**Tuning the minimum direct gap of SnO2 (rutile) by biaxial strain in the (100) plane**

Task: find the biaxial strain in the (100) plane at which SnO2 (rutile) has a minimum direct gap of 0.95 eV ± 0.02 eV, using PBEsol in Elk 10.4.9. Structures were relaxed beforehand with HSE06. Calculations are limited to the settings 0, +1, +2 and +3 %.

A first calculation at 0 % yields 1.06 eV. The first run used an end setting of the range and its result was too high, so only settings on one side remain. The next is +2 %, which gives 0.85 eV. The linear estimate from the last two runs is about +1.0 %, so the next run is at +1 %, the closest available setting: 0.95 eV. That meets the target 0.95 eV within the tolerance. Search complete after three runs.

All runs described above appear below in the order in which they were carried out.

```
strain (%)  minimum direct gap (eV)
0                              1.06
2                              0.85
1                              0.95
```